# Which of the crystals that contain zinc comes closest to the wanted formation energy

We want to find, among 11 crystals that contain zinc, one whose formation energy is -1.3225 eV/atom to within 0.0600 eV/atom. Each candidate is calculated in turn with PBE in SIESTA.

Below is the volume per atom of every candidate as obtained in earlier calculations.

```
candidate      structure  volume per atom (Å³)
La6ZnInC2         P4/mmm                28.680
TiZn3         Cu3Au type                14.680
Mg5Zn               P2/m                21.043
Zn4CdSeS4             Cm                22.307
Zn4AgPd3            R-3m                15.072
Zn3Cd2O5            Imm2                13.990
Zn2Pt       antifluorite                17.690
Mg2Zn3CdO6            R3                13.046
InGaZnO4             R3m                12.270
ZnCdGeO4            Pmma                12.343
ZnCdHg8S10          C222                25.456
```

Since earlier results for crystals that contain zinc show that those with a larger volume per atom mostly have a higher formation energy, we let the volume per atom guide which candidate comes next.

The search begins with TiZn3, at -0.2169 eV/atom.

Because the result is too high, we choose ZnCdGeO4 next, whose volume per atom of 12.343 Å³ is smaller. Its value is -1.3616 eV/atom.

That meets the target: ZnCdGeO4 gives -1.3616 eV/atom, after two runs in total.